Locating the biaxial strain in the (11-20) plane at which Ga2InP3 (P3m1) attains a given mean nearest-neighbour distance

For Ga2InP3 (P3m1), the biaxial strain in the (11-20) plane is sought at which the mean nearest-neighbour distance equals 2.334 Å to within 0.002 Å. The calculations employ PET-OMAD-S and were run in UPET 0.3.1. The available settings are limited to -3.6, -2.4, -1.2 and 0 %, and calculations at intermediate values are not possible.

The initial run was made at 0 % and produced 2.383 Å. It is established that stretching a crystal usually moves its atoms apart. Given that the value so far is too high, the next setting to examine is -2.4 %, and its result is 2.349 Å. On a straight-line estimate through the last two results, the target lies at about -3.5 %. The next run was therefore made at -3.6 %, the nearest possible setting, and gave 2.335 Å. The tolerance is met, and the search is accordingly closed.